The question is which thickness of a film with (11-20) faces brings the band gap of CaFeSO (P6_3mc) to 0.422 eV, within 0.030 eV. Calculations with r2SCAN+rVV10 in the unnamed code answer it. All crystal structures come from an earlier relaxation with PBEsol. The available settings are 3.7, 5.6, 7.5 and 9.3 Å. No others can be run.

The first run, at 7.5 Å, gives 0.589 eV.

The result lies above the target. With one point, the trend is unknown. The next run, at 3.7 Å, gives 1.076 eV.

The step increased the distance to the target. The search reverses to 9.3 Å, which gives 0.411 eV.

This is close enough to 0.422 eV. The search is complete.